Target: an in-plane stress of −0.815 GPa for Ge3Sn5 (P-43m), within 0.200 GPa. The setting varied is biaxial strain in the (001) plane, and each run is carried out with PBE in CP2K 2026.2. The permitted settings are fixed at -2.4, -1.2, +1.2 and +2.4 %, and no other values can be requested.

A first calculation at +2.4 % returns 1.482 GPa. At this point the result is too high. It is known that more stretching needs more tensile stress, so the search moves to −1.2 %, obtaining −0.857 GPa. With this value inside the tolerance, the workflow finishes.